Question: at which biaxial strain in the (001) plane does the in-plane stress of CoNiSiGe (P2_1) reach -2.38 GPa, within 0.40 GPa? Calculations with WC in SIESTA are used to find out. Runs can be done only at -1.6, -0.8, +0.8 and +1.6 %.

Starting at -1.6 %, the calculation gives -4.78 GPa.

Current value too low. As more stretching needs more tensile stress, +0.8 % is the setting to try now. It gives 2.13 GPa.

A straight line through the last two runs reaches the target at about -0.77 %. The nearest available setting is -0.8 %, which gives -2.28 GPa.

This meets the target of -2.38 GPa. Search ends.